Finding a target maximum atomic spin moment within films with (10-10) faces

Here I try to find, out of 10 films with (10-10) faces, one whose maximum atomic spin moment is 2.96 μB within 0.10 μB. Each candidate is calculated separately with PBEsol in the unnamed plane-wave code. For each candidate, the mean nearest-neighbour distance is available from earlier calculations:

```
candidate         crystal structure                     film  mean nearest-neighbour distance (Å)
Ni2Cu7(10-10)                 P-31m                    3.7 Å                                 2.38
MnPdGe(10-10)                 P-62m                   16.2 Å                                 2.54
FeNi(10-10)                    R-3m                    3.6 Å                                 2.38
Al2Co3Cu3(10-10)               R-3m                    3.5 Å                                 2.32
Cr3Fe4Ni2(10-10)                  –  10 Å, Ni at the surface                                 2.36
Mn2ZnO6(10-10)                P-31m                   12.4 Å                                 1.76
MnFe2(10-10)                  P-3m1                    6.8 Å                                 2.34
GdMgGa(10-10)                 P-62m                   18.8 Å                                 2.87
FePd(10-10)                    R-3m                    4.6 Å                                 2.46
Cr2GaC(10-10)              P6_3/mmc                    4.9 Å                                 2.10
```

For films with (10-10) faces, a larger mean nearest-neighbour distance has mostly gone with a larger maximum atomic spin moment in earlier results, and this guided my choice.

I start with Cr3Fe4Ni2(10-10), whose maximum atomic spin moment comes out at 1.99 μB. That is too low, so I take a crystal with a larger mean nearest-neighbour distance next: FePd(10-10), with 2.46 Å. It gives 2.93 μB. This crystal meets the target of 2.96 μB, which ends the search.